# The biaxial strain in the (100) plane at which W3Mo2 (Fmmm) attains a given volume per atom

To determine the biaxial strain in the (100) plane at which W3Mo2 (Fmmm) attains a volume per atom of 15.191 Å³, within 0.030 Å³, a series of EAM calculations was carried out in LAMMPS. Only the settings -3.6, -2.4, -1.2 and 0 % can be examined, as the runs are restricted to these values.

Starting at 0 %, the calculation gives 15.843 Å³. Because stretching a crystal usually gives it more volume, a result that is too high points to the side of the range where −1.2 % lies, and the run at that setting gave 15.616 Å³. The straight line connecting the two latest results crosses the target at about −3.4 %, and the nearest available choice, −3.6 %, gives 15.201 Å³. That result falls within the tolerance, which brought the search to an end.